We look for the strain along [0001] under uniaxial stress that brings the band gap of WS2 (R3m) to 1.404 eV, with a tolerance of 0.008 eV, using HSE06@PBE calculations in GPAW. Before these calculations, all structures were relaxed using PBE+D3(BJ). Calculations are possible at -1, 0, +1 and +2 %, but not at any setting in between.

A first run at 0 % yields 1.349 eV. The result is below the target. To find which way to go, we make a second run at +2 %, which gives 1.461 eV. A straight line through the last two runs reaches the target at about +1.0 %. The nearest available setting is +1 %, which gives 1.405 eV. This result is close enough to the target, so no further runs are needed.